The target is a volume per atom of 11.507 Å³, within 0.700 Å³, among 14 crystals that contain cadmium. Each candidate's volume per atom is calculated in turn with PBEsol in VASP. The candidates and their known mean atomic masses are as follows.

| candidate | structure | mean atomic mass (u) |
|---|---|---|
| ZnCdO2 | Pmmn | 52 |
| Mg3Cd2Hg5TeSeS8 | Pm | 88 |
| MgCd3Sn2O6 | P3m1 | 58 |
| CaHfCd4Sb4 | P2/m | 116 |
| Cd2SeS | P4/nmm | 84 |
| CaCd2SbP | P3m1 | 84 |
| AlCdAsSe | R3m | 73 |
| CdAu2PbTeS3 | Cm | 117 |
| ZrCdSb2 | R3m | 112 |
| CdHgAsBr | R3m | 117 |
| ZnCd4Se5 | I-4m2 | 91 |
| Mg2CdSe2S | Imm2 | 59 |
| Cd2Bi2O7 | Fd-3m | 69 |
| Mg2Zn3CdTe6 | P3m1 | 94 |

The choice of candidates rests on earlier results for crystals that contain cadmium: those with a higher mean atomic mass mostly have a larger volume per atom.

I started with CdHgAsBr. Its volume per atom comes out as 30.810 Å³. The value is too high, so a lower mean atomic mass is needed. ZnCdO2, at 52 u, gives 11.409 Å³. This crystal is the one being sought, so the search ends after two runs.